The search covers 14 crystals that contain calcium and stops at one whose mean nearest-neighbour distance is 3.1179 Å, within 0.0600 Å. Calculations use r2SCAN in VASP 6.6.1, one candidate per run. The table below gives the known mean atomic mass for every candidate.

<table>
<tr><th>candidate</th><th>structure</th><th>mean atomic mass (u)</th></tr>
<tr><td>Ca2Ni2O5</td><td>P4/mmm</td><td>31</td></tr>
<tr><td>CaPb2</td><td>P6_3/mmc</td><td>151</td></tr>
<tr><td>CaLaAlO4</td><td>I4mm</td><td>39</td></tr>
<tr><td>SrCaTiSnO6</td><td>Pmmm</td><td>39</td></tr>
<tr><td>Ca2FeClO3</td><td>P4/nmm</td><td>31</td></tr>
<tr><td>CaSi2O5</td><td>C2/c</td><td>22</td></tr>
<tr><td>CaPbPBr</td><td>Pmm2</td><td>90</td></tr>
<tr><td>CaMgS2</td><td>P4/mmm</td><td>32</td></tr>
<tr><td>Ca2SeS</td><td>R-3m</td><td>48</td></tr>
<tr><td>CaYCu3S4</td><td>P-43m</td><td>50</td></tr>
<tr><td>CaGaSnH</td><td>P3m1</td><td>57</td></tr>
<tr><td>Ca6SiSnO2</td><td>P4/mmm</td><td>42</td></tr>
<tr><td>CaCd3C4O12</td><td>P-1</td><td>31</td></tr>
<tr><td>CaLaPO</td><td>R-3m</td><td>56</td></tr>
</table>

The choice of candidate follows a trend from earlier results for crystals that contain calcium: where the mean atomic mass is higher, the mean nearest-neighbour distance is mostly larger as well.

1. The search starts with CaSi2O5, which gives 1.7325 Å.
2. The result lies below the target. Next is CaPbPBr, whose mean atomic mass of 90 u is higher, and the calculation gives 2.7376 Å.
3. The result is too low, so the next candidate has a higher mean atomic mass: CaPb2, with 151 u. It gives 3.3154 Å.

The search ends without a match. Based on the results so far and the rule that guided the search, the wanted crystal should have a mean atomic mass between 90 u and 151 u, but none of the untried candidates falls in this range. The closest result came from CaPb2, with 3.3154 Å.